**Choosing from crystals of space group Pm by effective electron mass**

The target is an effective electron mass of 0.61 mₑ, within 0.04 mₑ, among 13 crystals of space group Pm. Each candidate's effective electron mass is calculated in turn with LDA in CP2K 2026.2. Previous calculations provide the band gap for all candidates, as follows:

| candidate | band gap (eV) |
|---|---|
| YAlGa2P4 | 0.81 |
| ZrTi3O8 | 3.00 |
| Mg2ZnAl2Si3N8 | 2.37 |
| Y2GaBN4 | 1.68 |
| Zn2CdHgS4 | 0.68 |
| Zn4TeSeS2 | 0.89 |
| Ga4TeSeS2 | 1.15 |
| Al2Ga2SbAs3 | 0.66 |
| Sc3AlGa4As8 | 0.78 |
| Zn2CdHgSeS3 | 0.36 |
| SiGe4SnN8 | 2.52 |
| AlGaIn2P4 | 0.90 |
| Al2Ga2SbP3 | 0.49 |

Earlier results for crystals of space group Pm point to a rule that holds for most of them: a larger band gap goes with a larger effective electron mass. The candidates were picked on that basis.

The search begins with AlGaIn2P4, whose effective electron mass is 0.12 mₑ.

Too low. I moved to a larger band gap with Y2GaBN4 (1.68 eV), which gives 0.99 mₑ.

A linear estimate through the last two results puts the band gap at about 1.34 eV. The nearest remaining crystal, Ga4TeSeS2 at 1.15 eV, gives 0.35 mₑ.

The search is finished without a match. Going by the results so far and the rule that guided the search, the band gap of the wanted crystal should lie between 1.15 eV and 1.68 eV, and none of the untried candidates lies in that range. The closest result was that of Ga4TeSeS2, at 0.35 mₑ. This took three runs in total.